Calculations with PBE+D3, performed in CP2K, are used to determine the strain along [001] under uniaxial stress at which LaGaO3 (Imma) attains a transverse strain of 0.210 %, to within 0.050 %. The set of settings at which calculations were possible is limited to -1.5, -0.75, +0.75 and +1.5 %.

A first run is made at +1.5 %, giving -0.440 %.
The value obtained so far is too low. Since a crystal that is stretched in one direction usually shrinks across it, the next run uses -0.75 %, which gives 0.232 %.
With this result inside the tolerance, the search is complete after two runs.